**A search over share of Hf replaced by Nb for a chosen longitudinal speed of sound of HfC (rock salt)**

The aim was to find the share of Hf replaced by Nb at which the longitudinal speed of sound of HfC (rock salt) reached 7.54 km/s, within 0.08 km/s. This was done with PET-OMAD-S calculations in UPET. Runs could be performed only at 0, 25, 50, 75 and 100 %.

The search began at 75 %, which gave 7.09 km/s.

The value was too low. Since one run alone did not show which way to go, a second run followed at 100 %, giving 7.49 km/s.

The result lay within the tolerance of the target, so the search for 7.54 km/s was complete after two runs.